Screening of crystals that contain arsenic by bulk modulus

This section describes a search among 11 crystals that contain arsenic for a bulk modulus of 30.57 GPa, with a tolerance of 2.00 GPa. Calculations are performed with PBEsol in the unnamed code, one candidate at a time. For each candidate, the mean nearest-neighbour distance obtained in earlier calculations is shown below.

\begin{tabular}{lr}
\hline
candidate & mean nearest-neighbour distance (Å) \\
\hline
Ag2AsO3F (C2/c) & 1.88 \\
GaIn2As2P (Cm) & 2.46 \\
K2ZnCdAs2 (P-6m2) & 2.86 \\
Ca3GeAs (Pm-3m) & 2.94 \\
Al2Ga4SbAs5 (Pm) & 2.46 \\
Ga7Sb2As2P3 (R3m) & 2.43 \\
Mg3Cu3As4 (P-43m) & 2.49 \\
Al2Ga3InAs2N4 (P1) & 2.04 \\
Ga3InAs2P2 (Pm) & 2.40 \\
AlGa4As2P3 (R3m) & 2.38 \\
Al5As4P (Imm2) & 2.42 \\
\hline
\end{tabular}

In earlier results for crystals that contain arsenic, the bulk modulus is mostly lower when the mean nearest-neighbour distance is larger. The selection of candidates is based on this.

For Ga3InAs2P2, the first candidate, the calculated bulk modulus is 71.82 GPa.

A larger mean nearest-neighbour distance is sought in the next candidate because the last result lies above the target. This leads to K2ZnCdAs2, with 2.86 Å, which gives 30.85 GPa.

This crystal is therefore accepted as the one looked for, and the search is concluded.